Finding a target mean nearest-neighbour distance among crystals that contain tungsten

Which of 13 crystals that contain tungsten has a mean nearest-neighbour distance of 2.15 Å, within 0.03 Å? We calculate the mean nearest-neighbour distance with PBE in VASP 6.6.1, one candidate at a time. Already known for each candidate is the mean atomic mass, listed here:

```
candidate,structure,mean atomic mass (u)
TiWN,R3m,81.90
AgW3,P2/m,164.85
ZrAg2WS6,R3,68.32
Ta3WO8,Pmmm,71.22
Ti3WSi4,Pmm2,54.97
ScCuW2O8,P2,50.35
Al3WN4,P-6m2,40.10
AlWN2,Imm2,59.71
NbWMo2,P2/m,117.16
Zr2PtWSi4,Pm,84.21
WBrN,Cmmm,92.58
WSnO5,Pmn2_1,54.65
Ti4W3MoC4N4,P3m1,58.94
```

For crystals that contain tungsten, earlier results link a higher mean atomic mass to a larger mean nearest-neighbour distance in most cases. The search uses this to pick candidates.

For AgW3, the first candidate, the calculation gives 2.68 Å.

That is too high, so the next candidate has a lower mean atomic mass: NbWMo2, at 117.16 u. It gives 2.76 Å.

The result for NbWMo2 moves away from the target, against the rule of thumb, so the mean atomic mass does not decide everything. Since the value is too high, we choose ScCuW2O8, whose mean atomic mass is lower at 50.35 u. Its result is 1.91 Å.

By a straight line through the last two results, the target lies near a mean atomic mass of 69.21 u. Closest among those left is ZrAg2WS6 with 68.32 u, and it gives 2.39 Å.

A linear estimate points to a mean atomic mass of roughly 59.33 u. The closest remaining candidate is AlWN2, with 59.71 u. It yields 2.14 Å.

The result matches the target of 2.15 Å within the tolerance. This is the crystal the search looks for.